At which biaxial strain in the (001) plane does MgV3Cu3Pd (P4mm) have a volume per atom of 13.423 Å³? Tolerance 0.020 Å³. Runs use PBEsol in GPAW 26.7.0. The available settings are -2.4, -1.2, 0, +1.2 and +2.4 %. Nothing in between can be run.

Started at +2.4 %. Result: 13.484 Å³. Value too high at this point. Stretching a crystal usually gives it more volume, so we try 0 % next. The run gives 13.313 Å³. From a straight line through the last two results: about +1.5 %. Nearest setting, +1.2 %, gives 13.410 Å³. This meets the target of 13.423 Å³. Done after three runs.